GaInSb2 (P3m1): setting the mean nearest-neighbour distance by means of biaxial strain in the (0001) plane

The question addressed here is which biaxial strain in the (0001) plane gives GaInSb2 (P3m1) a mean nearest-neighbour distance of 2.683 Å, with a tolerance of 0.002 Å. The answer is obtained from PBEsol calculations in GPAW 26.7.0. The set of admissible settings is restricted to -2, -1, 0, +1 and +2 %.

Starting at 0 %, the value obtained is 2.694 Å.

At this stage the result is too high. It is known that stretching a crystal usually moves its atoms apart. The search therefore moves to -1 %, where the calculated value is 2.684 Å.

The result matches the target within the tolerance, and the workflow stops after two runs.